## Ta5NbRu6 (C2/m): the pressure required for a prescribed lattice parameter a

To determine at which pressure the lattice parameter a of Ta5NbRu6 (C2/m) comes to 12.8165 Å (within 0.0040 Å), we performed a series of PBEsol calculations with VASP. Runs can be carried out only at 0, 2, 4 and 6 GPa, with no intermediate settings.

We began at 4 GPa, which yields 12.7867 Å.

It is known that pressure usually shortens the lattice parameters. As the value reached so far is too low, the search moves to the side this points to, where 0 GPa gives 12.8464 Å.

From a straight line through the last two points, the target should lie at roughly 2.0 GPa. The run at 2 GPa, the nearest setting available, yields 12.8163 Å.

The result lies close enough to 12.8165 Å to fall within the tolerance, and no further runs are needed.